Finding the biaxial strain in the (001) plane that gives V3Co (Pm-3n) a target volume per atom

The task is to find the biaxial strain in the (001) plane at which V3Co (Pm-3n) has a volume per atom of 12.47 Å³, to within 0.01 Å³. The calculations use SevenNet-0 in SevenNet 0.13.0. We can only run the calculation at the following settings: -0.8, 0, +0.8 and +1.6 %.

We start at +1.6 % and obtain 12.66 Å³. So far the result is too high. We know that stretching a crystal usually gives it more volume, and this tells us which side to move to. The next setting is 0 %, and it gives 12.53 Å³. The linear estimate from the two latest results is about -0.74 %. The closest setting to that is -0.8 %, which gives 12.47 Å³. This matches the target of 12.47 Å³ within the tolerance, so the search stops after three runs.